Here the question is at what pressure the density of ZnS (P6_3mc) comes to 4.33 g/cm³ within 0.01 g/cm³, and it is answered by r2SCAN+D3(BJ)-ATM calculations run in the unnamed code. Runs are restricted to 0, 1.5, 3 and 4.5 GPa.

At 0 GPa, the initial value is 4.18 g/cm³.

The value obtained so far is too low. Since pressure raises the density, the next run uses 3 GPa, which gives 4.33 g/cm³. With this value inside the tolerance, the search is complete.